I searched for the biaxial strain in the (100) plane at which the calculated in-plane stress of WMo3N2 (Imm2) equals 9.7 GPa within 1.0 GPa. All runs used PET-OMat-S in UPET. I could run the calculations only at the following settings: -1.6, -0.8, +0.8 and +1.6 %.

I began at -0.8 %, which gave -5.5 GPa. It is known that more stretching needs more tensile stress. Because the current value was too low, this pointed to +0.8 % as the next setting, and the run there gave 5.1 GPa. From a straight line through the previous two runs, I estimated about +1.49 %. The nearest setting available was +1.6 %, where the value came out as 9.5 GPa. With this value inside the tolerance, I ended the search, having made three runs.